Problem: find the biaxial strain in the (100) plane for which the mean nearest-neighbour distance of Ta3NbO10 (Pmm2) equals 1.9360 Å within a tolerance of 0.0004 Å. Calculations use PBE in VASP. Consider only -1, 0, +1 and +2 %, since runs at any other setting are not possible here.

A first calculation at 0 % gives 1.9397 Å.

The current result is too high. It is known that stretching a crystal usually moves its atoms apart. The search therefore moves to -1 %, which gives 1.9361 Å.

The result is within the tolerance of the target value, so no further run is needed. The search took two runs.